### Finding the share of Hf replaced by Zr that gives HfSe2 (CdI2 type) a chosen lattice parameter c

The aim is a lattice parameter c of 6.029 Å for HfSe2 (CdI2 type), within 0.002 Å, and the setting to vary is the share of Hf replaced by Zr. Each run is a PBE+D3(BJ) calculation in VASP. The runs I have available cover 0, 25, 50, 75 and 100 % and nothing in between.

At 25 % I obtain 6.068 Å. So far the result is too high, but one point alone does not show the direction. At 50 % I obtain 6.057 Å. The last step went the right way but not far enough, so I go on to 100 %. This gives 6.029 Å. The result lies within the tolerance of the target, so I am done after three runs.